Search over biaxial strain in the (001) plane for a target volume per atom in Sn (diamond)

To find the biaxial strain in the (001) plane at which the volume per atom of Sn (diamond) comes to 34.46 Å³ within 0.04 Å³, we ran GFN1-xTB calculations in tblite 0.8.0. The possible settings were -3, -2, -1 and 0 %, and runs were restricted to these.

We started at −2 %, which gave 33.95 Å³. Because stretching a crystal usually gives it more volume and the last result was too low, the next setting followed directly: 0 %. Its run gave 34.43 Å³. That result met the target of 34.46 Å³, and no further runs were made.